### Adjusting the pressure to obtain a chosen elastic constant C12 for Al2Cu (I4/mcm)

The question addressed by these PET-OMAD-S calculations in UPET is at which pressure the elastic constant C12 of Al2Cu (I4/mcm) equals 87 GPa, within a tolerance of 1 GPa. Runs can be performed at 0, 1.5, 3 and 6 GPa, and at no settings in between.

We start at 0 GPa, where the calculation yields 76 GPa.

The opening run sat at one end of the available settings, and the value it produced was too low. The remaining candidates all lie on one side, so 3 GPa comes next. Its result is 91 GPa.

From the last two runs, a linear estimate puts the target at about 2.2 GPa. The closest setting available is 1.5 GPa, and there the result is 84 GPa.

Both neighbouring settings, 1.5 GPa and 3 GPa, miss the tolerance, although the target of 87 GPa lies between their results. The search therefore reports 1.5 GPa as the closest, with 84 GPa. Interpolating linearly between the two results gives an estimate of about 2.1 GPa.